Screening crystals that contain strontium for a chosen effective hole mass

The question is which of 12 crystals that contain strontium has an effective hole mass of 0.8 mₑ. A tolerance of 0.1 mₑ is allowed. Each candidate is calculated one at a time with PBEsol in VASP 6.6.1.

Earlier calculations give the band gap of each candidate. The table lists these values.

```json
[
  {"candidate": "Sr3NbGaO7", "structure": "I4mm", "band gap (eV)": 0.47},
  {"candidate": "Sr4TeSe3", "structure": "Pm-3m", "band gap (eV)": 1.87},
  {"candidate": "Sr3Nb2O8", "structure": "R-3m", "band gap (eV)": 4.20},
  {"candidate": "SrMo2PbO8", "structure": "I-4", "band gap (eV)": 2.90},
  {"candidate": "SrNb2Sn3O9", "structure": "P-3m1", "band gap (eV)": 2.08},
  {"candidate": "BaSrTiPbO6", "structure": "F-43m", "band gap (eV)": 1.70},
  {"candidate": "NaSrSb", "structure": "P-62m", "band gap (eV)": 0.94},
  {"candidate": "SrLa3As3S", "structure": "P-6m2", "band gap (eV)": 0.62},
  {"candidate": "Ba3SrTa2O9", "structure": "P6_3/mmc", "band gap (eV)": 3.91},
  {"candidate": "SrSiO3", "structure": "cubic perovskite", "band gap (eV)": 2.87},
  {"candidate": "SrHf2PbO6", "structure": "P4/nbm", "band gap (eV)": 3.25},
  {"candidate": "SrGaGeH", "structure": "P3m1", "band gap (eV)": 0.38}
]
```

Earlier results for crystals that contain strontium show a pattern. Those with a larger band gap mostly have a larger effective hole mass. This guides the choice.

The search begins with Sr3Nb2O8. It gives 2.2 mₑ.

The value is too high. We choose Sr4TeSe3, whose band gap is smaller, at 1.87 eV. It returns 0.4 mₑ.

The last two results define a straight line. It reaches the target at a band gap of roughly 2.39 eV. The nearest candidate left is SrNb2Sn3O9, at 2.08 eV, which gives 0.6 mₑ.

The value is too low. We choose SrSiO3, whose band gap is larger, at 2.87 eV. It returns 0.9 mₑ.

This crystal is the one we were looking for. The search ends.